## How the biaxial strain in the (100) plane was adjusted to set the in-plane stress of ZrHf2TiO8 (I-4)

The task was to find the biaxial strain in the (100) plane that brought the in-plane stress of ZrHf2TiO8 (I-4) to -4.975 GPa, within 0.900 GPa. Each run was an r2SCAN+D3(BJ) calculation done in the unnamed plane-wave code. We could only run calculations at -2.4, -1.2, +1.2 and +2.4 %, so we limited the search to these settings.

We began with a run at +2.4 %, which gave 6.561 GPa. We were too high at this stage. Since more stretching needs more tensile stress, we moved to +1.2 %, on the side that should correct this. That run gave 3.060 GPa. A straight line through the last two runs reached the target at about -1.6 %. The nearest setting available was -1.2 %, which gave -4.994 GPa. That was close enough, and the search ended here.